Target: a mean nearest-neighbour distance of 2.64 Å, within 0.03 Å, among 12 crystals that contain zirconium. Candidates are calculated one at a time with SevenNet-l3i5 in SevenNet 0.13.0.

The table lists the mean atomic mass of each candidate, known beforehand.

```
candidate      structure  mean atomic mass (u)
ZrHf2TaSi8          C222                 71.15
ZrHfTi2N4           C2/m                 52.68
ZrTiGe2O6         P4/mmm                 38.03
ZrTiPb2O6          Fm-3m                 64.95
ScZrHf2Si2Ge2         Pm                 86.82
ZrTaNb2N4           P3m1                 64.25
ZrH             P4_2/mmc                 46.12
ZrHfSi2O8           C222                 37.82
ScZr2CuO6          I-42m                 38.69
ZrMn2           P6_3/mmc                 67.03
ZrSiO4              R-3m                 30.55
ZrSi2               Cmcm                 49.13
```

Earlier results for crystals that contain zirconium show that those with a higher mean atomic mass mostly have a larger mean nearest-neighbour distance. This guides the choice of candidates. The search begins with ZrH, which gives 2.05 Å. Below target. ScZrHf2Si2Ge2, whose mean atomic mass is higher at 86.82 u, gives 2.65 Å. This is the crystal that was sought. The search ends.